For CsCl (CsCl type), the bulk modulus depends on pressure. The aim is a value of 26 GPa, within 1 GPa. The calculations are done with PBEsol in VASP 6.6.1. The settings at which a calculation may be performed are restricted to 0, 1.5, 3, 4.5 and 6 GPa.

A first calculation at 0 GPa gives 19 GPa.

The first run used a setting at one end of the range. Its result was too low. Only settings on one side remain. The next run uses 1.5 GPa. It gives 26 GPa. The target is met within the tolerance. That ends the search after two runs.